Finding, among films with (110) faces that contain oxygen, a crystal that meets a required band gap

Which of 14 films with (110) faces that contain oxygen has a band gap of 1.17 eV, within 0.10 eV? Calculations with PBE in VASP answer this, one candidate at a time.

Earlier calculations provide the mean nearest-neighbour distance for every candidate, as collected below.

```
candidate	crystal structure	film	mean nearest-neighbour distance (Å)
BiVO4(110)	I4_1/amd	5.2 Å	1.8119
SrCO3(110)	Pnma	8.4 Å	1.5242
Li2O(110)	antifluorite	13.1 Å	1.9709
Mg2ZnCdO4(110)	P4mm	6.6 Å	2.1015
MoSO(110)	half-Heusler	5.9 Å	2.1841
LiCoO2(110)	P4/mmm	8.3 Å	1.8914
LiNO2(110)	Imm2	13.9 Å	1.5044
Mg5Zn2O7(110)	–	10 Å, Zn at the surface	2.0841
Y2Si2O7(110)	C2/m	10.8 Å	1.7488
SnO2(110)	I-42d	10.3 Å	1.9898
ZnBeO2(110)	I-42d	9.1 Å	1.7010
TiSnO4(110)	I4_1md	7.1 Å	1.9225
ZnO(110)	rock salt	7.7 Å	2.0868
MgO(110)	zinc blende	4.9 Å	1.9199
```

Earlier results for films with (110) faces that contain oxygen show that those with a larger mean nearest-neighbour distance mostly have a smaller band gap. This guides the choice among the candidates. We begin with TiSnO4(110), for which the calculation gives 2.28 eV. As the last result is too high, we move to ZnO(110), whose mean nearest-neighbour distance is larger at 2.0868 Å, and obtain 0.00 eV. Taking the last two results as lying on a straight line, one expects the target near a mean nearest-neighbour distance of 2.0025 Å. We therefore calculate SnO2(110), whose mean nearest-neighbour distance of 1.9898 Å is the closest left, and obtain 1.71 eV. Since the result exceeds the target, we turn to a larger mean nearest-neighbour distance and take Mg5Zn2O7(110), with 2.0841 Å, which gives 1.14 eV. With this value inside the tolerance, the crystal in question has been found.